This search looks for the pressure at which the band gap of Bi2TeO6 (Cmce) equals 2.99 eV within 0.02 eV. Each run is an HSE06 calculation in VASP 6.6.1. For the structures, I used the result of a relaxation with r2SCAN done before these runs. Only the following settings can be used for a run: 0, 3, 6 and 9 GPa.

The run at 3 GPa comes first and gives 2.86 eV. This is too low. To learn which way to move, I run a second point at 9 GPa, which gives 3.02 eV.

The results at 3 GPa and 9 GPa bracket the target. A run at 6 GPa, in between, gives 2.94 eV. Neither 6 GPa nor 9 GPa is close enough, although the target of 2.99 eV lies between their results and no setting sits between them. The better of the two is 9 GPa at 3.02 eV. Drawing a straight line between the two results, I estimate about 7.9 GPa.